## A search over films with (010) faces for a given minimum direct gap

Which of these 13 films with (010) faces has a minimum direct gap of 1.74 eV, within 0.10 eV? To find out, I calculate the minimum direct gap for one candidate at a time with PBE in VASP.

Earlier calculations give the mean nearest-neighbour distance for every candidate, as follows:

\begin{tabular}{lrrr}
\hline
candidate & crystal structure & film & mean nearest-neighbour distance (Å) \\
\hline
Si5SnC2(010) & Cm & 3.6 Å & 1.95 \\
Al2GaAs3(010) & Imm2 & 6.1 Å & 2.47 \\
Al5GaSb6(010) & Cm & 13.2 Å & 2.69 \\
YTaO4(010) & C2/c & 11.1 Å & 1.95 \\
AlAuC2N4(010) & C2/m & 7.9 Å & 1.42 \\
MgZnF4(010) & Cmmm & 13.5 Å & 1.99 \\
GeSnO4(010) & P2\_12\_12 & 7.7 Å & 1.87 \\
Al2GaSb3(010) & Imm2 & 13.2 Å & 2.69 \\
Zn6Se5S(010) & Cm & 12.1 Å & 2.41 \\
As2Te2S(010) & C2/m & 7.7 Å & 2.46 \\
P2Te3(010) & Pnma & 3.8 Å & 2.53 \\
AlBN2(010) & Cm & 6.7 Å & 1.55 \\
AlGa3AsP3(010) & Cm & 7.9 Å & 2.37 \\
\hline
\end{tabular}

What helps here is that, for films with (010) faces, earlier results show a larger mean nearest-neighbour distance mostly going with a smaller minimum direct gap. I picked candidates on that basis. First came P2Te3(010). Its minimum direct gap came out at 1.33 eV. The result lies below the target. The next candidate was AlGa3AsP3(010), with a smaller mean nearest-neighbour distance of 2.37 Å, and it gave 1.65 eV. Since that is close enough to 1.74 eV, this crystal is the one the search was meant to find, and the search ends after two runs.